I am looking for a crystal among 11 crystals that contain silicon whose volume per atom is 8.108 Å³, within 0.600 Å³. Each candidate is calculated in turn with PET-OMAD-S in UPET 0.3.1.

Here is the mean atomic mass of each candidate, known beforehand.

| candidate | structure | mean atomic mass (u) |
|---|---|---|
| MoSi2 | P6_222 | 50.7 |
| Co2Si | P6_3/mmc | 48.7 |
| SiC | rock salt | 20.0 |
| Ti2NbWSi4 | Pmm2 | 60.6 |
| Si3Ge2SnC2 | Amm2 | 46.5 |
| Si5Ge3 | Pmm2 | 44.8 |
| Si5Sn3 | Cm | 62.1 |
| W2Si3Ge | Cmmm | 87.4 |
| SiPb2Se4 | P2_1/c | 108.3 |
| Si5Ge | C2/m | 35.5 |
| Si5SnN8 | I-4 | 26.5 |

For crystals that contain silicon, those whose mean atomic mass is higher have mostly had a volume per atom that is larger as well, according to earlier results. That guides which candidate comes next.

First candidate: Si5Ge, with a volume per atom of 20.411 Å³. Since the value is too high, a lower mean atomic mass is needed. SiC has 20.0 u and gives 8.223 Å³. The search is complete after two runs, since this crystal is the one that was looked for.